Mean nearest-neighbour distance of GaIn4As3P2 (Imm2) as a function of biaxial strain in the (100) plane

At which biaxial strain in the (100) plane does GaIn4As3P2 (Imm2) reach a mean nearest-neighbour distance of 2.612 Å, within 0.001 Å? This is determined by calculations with PBE in VASP 6.6.1. The data set contains runs at 0, +1, +2 and +3 % and at no other settings.

Run 1: 0 %, result 2.583 Å. The current value is too low. Since stretching a crystal usually moves its atoms apart, the next setting is +1 %, which gives 2.593 Å. A straight line through the last two runs reaches the target at about +2.9 %. The nearest available setting is +3 %, which gives 2.611 Å. This value meets the target within the tolerance, and the search is finished after three runs.